Among 9 films with (010) faces, one is to be found whose ionisation energy equals 5.1 eV within a tolerance of 0.1 eV. The candidates are calculated one after another, with PBEsol in VASP 6.6.1. The mean nearest-neighbour distance of each candidate is known from earlier calculations and is listed in the table below.

```
candidate	crystal structure	film	mean nearest-neighbour distance (Å)
Cu2BrCl(010)	Pmc2_1	19.9 Å	2.31
AlGaS3(010)	Cc	6.4 Å	2.23
AlGaInP3(010)	Imm2	4.0 Å	2.33
ScOF(010)	P2_1/c	10.2 Å	2.02
ZnSiN2(010)	Pna2_1	9.4 Å	1.78
Al2Ga4Sb3As3(010)	Cm	18.8 Å	2.50
Al6Sb3As2P(010)	Cm	18.7 Å	2.48
NbAlO4(010)	P2_12_12	7.4 Å	1.86
Al6SbAs3P2(010)	Cm	18.1 Å	2.41
```

The selection is guided by earlier results for films with (010) faces, in which a larger mean nearest-neighbour distance mostly accompanies a lower ionisation energy. A first calculation is made for AlGaInP3(010), giving 5.5 eV. Since the result exceeds the target, the next candidate should have a larger mean nearest-neighbour distance. Al6Sb3As2P(010) is chosen (2.48 Å), and 4.8 eV is obtained. A straight-line estimate gives a mean nearest-neighbour distance of approximately 2.42 Å for the target. Of the candidates left, Al6SbAs3P2(010) lies nearest, at 2.41 Å, and a value of 5.1 eV is found. The crystal sought has thus been found, after three runs.